# Dependence of the density of YAl4BN6 (P3m1) on pressure

A target density of 3.90 g/cm³ for YAl4BN6 (P3m1), within 0.01 g/cm³, is approached by varying the pressure, with each run computed using PBE in VASP 6.6.1. No settings other than 0, 3, 6 and 12 GPa were available for the calculations.

A value of 3.67 g/cm³ results from the initial calculation at 0 GPa.

The value obtained so far was too low. Since pressure raises the density, the search was moved to 6 GPa, where 3.79 g/cm³ was obtained.

Linear estimation based on the last two runs gives a setting of about 11.5 GPa. The run at 12 GPa, the closest available, results in 3.90 g/cm³.

With this value, the target of 3.90 g/cm³ is reached within the tolerance after three runs, and the search was stopped.